# Locating the pressure at which Mg4Zn3O7 (R3m) attains a target volume per atom

We determine the pressure at which the volume per atom of Mg4Zn3O7 (R3m) reaches 9.327 Å³ to within 0.020 Å³, using rigid-ion Morse calculations in LAMMPS 22 Jul 2025. The search is restricted to the discrete settings 0, 2, 4 and 8 GPa.

An initial run at 4 GPa yields 9.123 Å³. The result to date is too low. It is established that pressure lowers the volume per atom, so the search continues with 2 GPa, for which a value of 9.218 Å³ is obtained. A linear estimate based on the last two runs places the target near −0.3 GPa. The closest setting available is 0 GPa, which yields 9.320 Å³. As this matches 9.327 Å³ within the tolerance, the procedure is complete after three runs.